Finding the biaxial strain in the (001) plane that gives Si7SnC8 (Pm) a chosen strain normal to the plane

Using GFN1-xTB in tblite, we look for the biaxial strain in the (001) plane that gives Si7SnC8 (Pm) a strain normal to the plane of 0.575 %, within 0.060 %. For this question the available settings are -1.5, -0.75, +0.75 and +1.5 %, and the answer must be drawn from among them.

The first run, at +0.75 %, gives −0.288 %. It helps here to recall that a crystal that is stretched in a plane usually gets thinner across it. The value obtained so far is too low, so the next run uses −0.75 %, on the side this indicates, and yields 0.300 %. A straight line through the last two runs reaches the target at about −1.45 %. The nearest setting available is −1.5 %, which gives 0.615 %. The result meets the target of 0.575 % within the tolerance, which ends the search after three runs.